Search among crystals that contain cobalt for a target density of states near the Fermi level

For 11 crystals that contain cobalt, the question is which one has a density of states near the Fermi level of 0.389 states/eV per atom within 0.030 states/eV per atom. Runs use PBE with SIESTA 5.4.2, one crystal at a time. All crystal structures are those relaxed with PBEsol before the present runs.

Candidates listed with their known mean atomic mass:

| candidate | structure | mean atomic mass (u) |
|---|---|---|
| Mn3CoO4 | R-3m | 36.0 |
| CoNi2Si6 | I4/mmm | 38.3 |
| CoIrRu | I4mm | 117.4 |
| Mn2CoRh | Heusler | 67.9 |
| CoNiRuSi6 | P3m1 | 43.0 |
| CoNiCu | P3m1 | 60.4 |
| FeCo | Imma | 57.4 |
| CoNiCu2 | P3m1 | 61.2 |
| CoCuPt | half-Heusler | 105.9 |
| CoPdRuSi6 | P3m1 | 48.3 |
| Al6CoNi2 | I4/mmm | 37.6 |

In earlier results for crystals that contain cobalt, those whose mean atomic mass is higher mostly have a higher density of states near the Fermi level. The selection follows this rule, restricted to crystals that contain cobalt. A first calculation for CoCuPt yields 1.216 states/eV per atom. This is too high, so a crystal with a lower mean atomic mass is next: CoNiRuSi6, with 43.0 u. It gives 0.368 states/eV per atom. The search stops here, since this crystal meets the target. Total: two runs.